Calculations at the PET-OMat-S level with UPET 0.3.1 were used to find the biaxial strain in the (11-20) plane for which the volume per atom of Hf4C3N (R-3m) equals 12.58 Å³ to within 0.04 Å³. The search is limited to the values -2.4, -1.2, 0, +1.2 and +2.4 %, at which calculations can be performed.

A value of 12.34 Å³ resulted from the initial run at 0 %. The value obtained so far was too low. Since stretching a crystal usually gives it more volume, the search moved to +2.4 %, which gave 12.79 Å³.

A linear estimate from the previous two runs suggests +1.3 %. Accordingly, +1.2 % was chosen as the nearest available setting, yielding 12.56 Å³. At +1.2 %, the value of 12.56 Å³ agrees with the target of 12.58 Å³, so no further runs were needed beyond these three runs.